Objective: identify which of 12 crystals that contain oxygen has a band gap of 7.78 eV, within 0.20 eV. The band gap is calculated for one candidate at a time with HSEsol in the unnamed code. The crystal structures were relaxed beforehand with PBE.

Each candidate is listed with its mean atomic mass, which does not need to be calculated.

| candidate | mean atomic mass (u) |
|---|---|
| La4NiS6O (P6_3mc) | 68.56 |
| InBiO2 (P4mm) | 88.95 |
| AlBO3 (R-3c) | 17.16 |
| La2NiSiO6 (P-1) | 46.06 |
| In2CuO4 (spinel) | 51.03 |
| Nd2NiO4 (I4/mmm) | 58.74 |
| K4TaSbO6 (P3) | 46.26 |
| La2YAlO6 (P4/mmm) | 48.97 |
| CaTiO3 (P4mm) | 27.19 |
| Hf3GeO8 (P4/mmm) | 61.34 |
| BaHfAl2O6 (P4/mmm) | 46.58 |
| AlGaSiO5 (Pc) | 25.60 |

The choice is guided by earlier results for crystals that contain oxygen: in these, the band gap is mostly smaller where the mean atomic mass is higher. The search begins with In2CuO4, which gives 0.00 eV. Since the value falls short of the target, the search moves to a lower mean atomic mass. AlBO3, at 17.16 u, gives 7.74 eV. The search is complete: the crystal sought has been identified after two runs.